## Adjusting the pressure to reach a wanted density in ZrHf2Se6 (P-31m)

Problem: at which pressure does the density of ZrHf2Se6 (P-31m) reach 7.0 g/cm³, within 0.1 g/cm³? We answer this with calculations using r2SCAN+rVV10 in VASP 6.6.1. The allowed settings are 0, 1.5, 3 and 6 GPa, and no others.

Step 1: run at 0 GPa. The value is 6.7 g/cm³. We have a value that is too low. It is known that pressure raises the density. That points the search toward 3 GPa. With 3 GPa we obtain 7.2 g/cm³. The linear estimate is 1.8 GPa. Of the available settings, 1.5 GPa is nearest. It yields 7.0 g/cm³. The value matches the target within the tolerance. The search is complete after three runs.

Here are all the runs in a single table. The rows follow the sequence of the work.

```
pressure (GPa)  density (g/cm³)
0                           6.7
3                           7.2
1.5                         7.0
```